The aim is to find, among 14 crystals of four elements, a crystal with a density of 9.52 g/cm³ within 0.20 g/cm³. Candidates are calculated one after another with PBEsol in VASP 6.6.1. The candidates and their known values of the mean atomic mass are given below.

| candidate | structure | mean atomic mass (u) |
|---|---|---|
| La2CdSnO6 | P4/mmm | 60 |
| YSc3Pt4Sb4 | P-43m | 124 |
| Sr2RuPbO6 | P4/mmm | 58 |
| Ni5PtSi4Ge2 | Pm | 62 |
| LuSc2BiO6 | P4/mmm | 57 |
| KMg2InS4 | I-42m | 41 |
| CuAgSnBi | P3m1 | 125 |
| La2HgSi2Pb | Imm2 | 124 |
| AlGaIn2Sb4 | R3m | 102 |
| K2InAuCl6 | Fm-3m | 60 |
| Al3InSbAs3 | Cm | 68 |
| Y2In3BN6 | Cm | 51 |
| CrWSbO | P4/nmm | 93 |
| MgZn3Cd4Te8 | I-4m2 | 106 |

The choice here is guided by earlier results for crystals of four elements: a higher mean atomic mass mostly comes with a higher density. We start with KMg2InS4, which gives 2.80 g/cm³. The value falls short of the target, so the next choice is YSc3Pt4Sb4, whose mean atomic mass is higher at 124 u. Its result is 9.58 g/cm³. With this result, the search has found its crystal after two runs.